Crystals of space group Pm: selection by minimum direct gap

Search among 12 crystals of space group Pm for a minimum direct gap of 0.997 eV (tolerance 0.070 eV). Each candidate run separately, LDA in CP2K 2026.2. Relaxation was done separately, with r2SCAN. Listed below: candidates and mean atomic mass (known beforehand).

```
candidate,mean atomic mass (u)
Sc3Al3Ga2N8,29.2
ZrSnPb2O6,72.0
Si3Sn3N8,39.5
SiGe5N8,35.9
AlIn3N4,53.4
Al7GaP8,31.6
Si3Ge2SnN8,32.9
Zn3PbTe2Se2,102.1
ScGa3N4,38.8
Sc4GaIn3N8,44.1
Sc2Al3B3N8,19.7
ScGaIn2N4,50.0
```

Earlier results for crystals of space group Pm show that a higher mean atomic mass mostly goes with a smaller minimum direct gap. This guides the choice of candidates here. Run 1, ScGa3N4: minimum direct gap 2.173 eV. Above target. The next candidate, ZrSnPb2O6, has a higher mean atomic mass of 72.0 u and returns 2.352 eV. Away from the target with ZrSnPb2O6, contrary to what mean atomic mass suggested. Continuing the search. Since the last value is too high, the next candidate is Zn3PbTe2Se2, with a higher mean atomic mass of 102.1 u. We obtain 1.004 eV. Accepted as the crystal looked for. Total: three runs.